Among 10 crystals of two elements, which has a maximum instantaneous d-shell moment of 2.010 μB? We accept a deviation of 0.070 μB. The maximum instantaneous d-shell moment comes from PBEsol+DMFT calculations in w2dynamics, one candidate at a time. All crystal structures had been relaxed with PBEsol before these calculations. DMFT describes the paramagnet at 600 K. From earlier calculations, the candidates have these maximum lasting d-shell moments:

```json
[
  {"candidate": "CrB2 (P6/mmm)", "max. lasting moment of a d shell (μB)": 0.82},
  {"candidate": "MnNi3 (Cu3Au type)", "max. lasting moment of a d shell (μB)": 3.34},
  {"candidate": "TiPt (P2_1/m)", "max. lasting moment of a d shell (μB)": 0.18},
  {"candidate": "MnCd2 (P4/mmm)", "max. lasting moment of a d shell (μB)": 3.36},
  {"candidate": "NbCo2 (cubic Laves)", "max. lasting moment of a d shell (μB)": 0.24},
  {"candidate": "Mn5Al2 (R-3m)", "max. lasting moment of a d shell (μB)": 2.02},
  {"candidate": "MnGe2 (I4/mcm)", "max. lasting moment of a d shell (μB)": 1.15},
  {"candidate": "MnB (I4_1/amd)", "max. lasting moment of a d shell (μB)": 1.10},
  {"candidate": "Nb2Co7 (C2/m)", "max. lasting moment of a d shell (μB)": 0.41},
  {"candidate": "VB (Cmcm)", "max. lasting moment of a d shell (μB)": 0.05}
]
```

A guide for crystals of two elements: when the maximum lasting d-shell moment is larger, the maximum instantaneous d-shell moment is mostly larger. Earlier results show this.

1. The first candidate is MnGe2. Its maximum instantaneous d-shell moment comes out as 2.194 μB.
2. The value is too high. Next comes CrB2, whose maximum lasting d-shell moment is smaller, at 0.82 μB. It gives 2.035 μB.

This crystal fits. No further candidate is needed.